## Which of the crystals of space group P4/nmm has the wanted effective hole mass

I searched 8 crystals of space group P4/nmm for an effective hole mass of 1.01 mₑ, allowing 0.03 mₑ either way, calculating one candidate at a time with PBEsol in VASP. For reference, this table shows the band gap of each candidate from earlier calculations.

```
candidate,band gap (eV)
BaCdPF,1.05
LiBeSb,0.61
BaAuSF,0.51
NaSrP,0.30
BiClO,2.52
YClO,4.86
BaCuSF,1.50
RbTlO,0.71
```

Earlier results show that, among crystals of space group P4/nmm, a larger band gap mostly goes with a larger effective hole mass. This guided which candidate I tried next.

I started with BaCdPF, whose effective hole mass came out as 0.44 mₑ. Since the result was too low, the next candidate needed a larger band gap. I chose BiClO, with 2.52 eV, and got 1.03 mₑ. Since this result is within the tolerance, I stopped here. This is the crystal the search was for.